## A search among crystals that contain niobium for a given density of states near the Fermi level

The task is to find, among 13 crystals that contain niobium, a crystal with a density of states near the Fermi level of 0.300 states/eV per atom, within 0.030 states/eV per atom. Candidates are calculated one at a time with r2SCAN in the unnamed code.

The volume per atom of each candidate is known from earlier calculations and is listed below.

| candidate | structure | volume per atom (Å³) |
|---|---|---|
| NbRu3Si2 | P4/mmm | 13.4 |
| Nb2AlC | R3m | 14.5 |
| TiNbSi2 | Immm | 15.1 |
| TaNb3C4 | Pm-3m | 11.2 |
| ZrTiNb2N4 | I-4m2 | 10.8 |
| TiNb | CsCl type | 17.3 |
| NbNiSi2Ge2 | C2 | 14.7 |
| Nb8Au | I4/mmm | 17.9 |
| Nb2Ni | I4/mcm | 15.6 |
| NbW2CN2 | P-6m2 | 10.5 |
| ZrHfNbN3 | Imm2 | 11.5 |
| NbPtRu2 | P4/mmm | 14.8 |
| NbMo3 | Cmmm | 16.2 |

In earlier results for crystals that contain niobium, the density of states near the Fermi level is mostly higher when the volume per atom is larger. This relation is used to select the next candidate. The calculation for Nb2Ni, chosen first, gives a density of states near the Fermi level of 1.095 states/eV per atom. Too high. Moving to a smaller volume per atom, the next candidate is ZrHfNbN3 (11.5 Å³), with a result of 0.302 states/eV per atom. This lies inside the tolerance, which identifies this crystal as the one sought.